This memo sets out a search among 13 crystals of three elements for a shear modulus of 49 GPa within 5 GPa, calculating one candidate at a time with PET-OMAD-S in UPET.

For each candidate, the volume per atom from previous calculations is tabulated below.

| candidate | volume per atom (Å³) |
|---|---|
| HgSiSb2 (R3m) | 30.41 |
| WSiGe (Pmc2_1) | 14.79 |
| Si4SnC5 (Cm) | 11.30 |
| TiNiSb (half-Heusler) | 16.86 |
| HfTiB2 (R-3m) | 12.53 |
| MgV2O6 (C2/m) | 13.11 |
| Si3GeC2 (Imm2) | 13.07 |
| TiMoC (P3m1) | 12.27 |
| SnSO (P2_13) | 15.58 |
| TiAl2B6 (R-3m) | 8.44 |
| Li2AgAu (Heusler) | 14.57 |
| Sc3TlB (Pm-3m) | 19.82 |
| Ge2SnPb (R3m) | 30.10 |

Earlier results for crystals of three elements show that those with a larger volume per atom mostly have a lower shear modulus. This guides the choice of candidates.

Starting with TiAl2B6, the shear modulus comes out at 158 GPa. Being too high, this points towards a larger volume per atom. The candidate Sc3TlB, with a volume per atom of 19.82 Å³, gives 49 GPa. This crystal fits the target, and the search stops here.